**Search among crystals of three elements by minimum direct gap**

Which of 12 crystals of three elements has a minimum direct gap of 4.154 eV, within 0.200 eV, is determined by calculating the minimum direct gap for one candidate at a time with PBE0@PBE in GPAW 26.7.0. Before these calculations, the structures were relaxed with PBE. The table below lists the known mean atomic mass of each candidate.

| candidate | structure | mean atomic mass (u) |
|---|---|---|
| Li5AuCl6 | R3 | 37.03 |
| MgCdO2 | P3m1 | 42.18 |
| TaSbO5 | Pm | 54.67 |
| Ga8As3P5 | Pm | 58.59 |
| HfSi5N8 | Pm | 30.78 |
| ZrSiO4 | R-3m | 30.55 |
| CaPbF4 | R-3m | 53.88 |
| Cd3Se2S | Cmc2_1 | 87.87 |
| BaSb2O6 | P-31m | 52.98 |
| Cs2HgO2 | I4/mmm | 99.68 |
| Ga3InP4 | Cm | 55.99 |
| InAlSb2 | R3m | 96.33 |

For crystals of three elements, earlier results indicate that the minimum direct gap is mostly smaller where the mean atomic mass is higher. Candidates are chosen accordingly.

The search starts with BaSb2O6, which gives 5.319 eV. As the last value lies above the target, Ga8As3P5, with a higher mean atomic mass of 58.59 u, follows. It yields 2.299 eV. A linear estimate from the last two results places the target at a mean atomic mass near 55.14 u. The closest remaining candidate is TaSbO5, at 54.67 u, which yields 4.104 eV. The target of 4.154 eV is met, so this is the crystal that was looked for.